Using LAMMPS with rigid-ion Morse, a series of runs for Si2GeSnO8 (Cmmm) was made to locate the pressure that gives a lattice parameter a of 5.998 Å to within 0.006 Å. At 0, 5, 10, 15 and 20 GPa, and at no other setting, runs could be performed.

At 10 GPa, the initial value is 6.015 Å. So far the result is too high, and pressure usually shortens the lattice parameters. The search therefore moves to 15 GPa, where the value is 5.987 Å. Between the adjacent settings 10 GPa and 15 GPa the results enclose 5.998 Å without either lying within the tolerance. A linear estimate between them gives about 13.0 GPa. The closest of the computed results is 5.987 Å, obtained for 15 GPa.